# WMo (Cmmm) and biaxial strain in the (010) plane: a step-by-step search for a wanted density

Here we search for the biaxial strain in the (010) plane that brings the density of WMo (Cmmm) to 14.9 g/cm³, to within 0.1 g/cm³. Each trial is a calculation with LDA in VASP. Only 0, +1.5, +3 and +4.5 % are available as settings for the runs, and any answer must be chosen from among them.

A first run at 0 % gives us 15.2 g/cm³. Because the current value is too high, we need to push it the other way. Here a basic physical fact helps: stretching a crystal usually lowers its density. Following it, we choose +1.5 % and obtain 14.9 g/cm³. That result is close enough to the target, 14.9 g/cm³, and the search ends after two runs.